A wanted maximum zone-centre phonon frequency without LO shift for BaSe (rock salt), reached by changing the pressure

Goal: the pressure at which the maximum zone-centre phonon frequency without LO shift of BaSe (rock salt) reaches 109.74 cm⁻¹, within 0.50 cm⁻¹. Calculations use PBE in GPAW. The choice is limited to 0, 0.5, 1 and 1.5 GPa. Runs at other settings are not possible.

The first run is at 0 GPa. It gives 100.47 cm⁻¹. Run one was at an extreme setting. The value was below the target. Only one direction is left to search. 1 GPa was tried next. Result: 106.83 cm⁻¹. A straight line through the last two runs reaches the target at about 1.46 GPa. The nearest available setting is 1.5 GPa. It gives 109.75 cm⁻¹. The value is within the tolerance. The target was 109.74 cm⁻¹. Runs made: three runs.